### Finding the strain along [010] under uniaxial stress that gives SiGeO4 (Cmmm) a chosen static permittivity

Our task is to find the strain along [010] under uniaxial stress at which SiGeO4 (Cmmm) has a static permittivity of 14.40, within 0.20. Calculations with PBE, run in VASP, will answer it. Only the settings 0, +1, +2 and +3 % are open to calculation, and no values in between can be tried.

Our first calculation is made at 0 %. It gives 13.41.

An extreme setting was used first, and it produced a value below what we want. The search can only go one way from there. The next run, with +2 %, gives 15.78.

A straight line through the last two runs reaches the target at about +0.8 %. The nearest setting available is +1 %, which gives 14.36.

This is within the tolerance, and the search ends here after three runs.

The table below lists all runs described above, in the order in which they were carried out.

| strain (%) | static relative permittivity |
|---|---|
| 0 | 13.41 |
| 2 | 15.78 |
| 1 | 14.36 |